The strain normal to the plane of Mg3B2O6 (Pnnm) depends on the biaxial strain in the (010) plane. The aim is a value of −0.40 %, within 0.08 %. The runs use PET-MAD-S 1.6 in UPET. Calculations are available only at -1.5, -0.75, +0.75 and +1.5 %.

The starting point is −1.5 %. There the value is 0.84 %. A result that is too high calls for a change of setting. The change is chosen because a crystal that is stretched in a plane usually gets thinner across it. −0.75 % is taken next. It yields 0.41 %. A linear estimate gives about +0.66 %. The run is made at +0.75 %, as close as the settings allow. The result is −0.38 %. The tolerance is met. The search took three runs in total.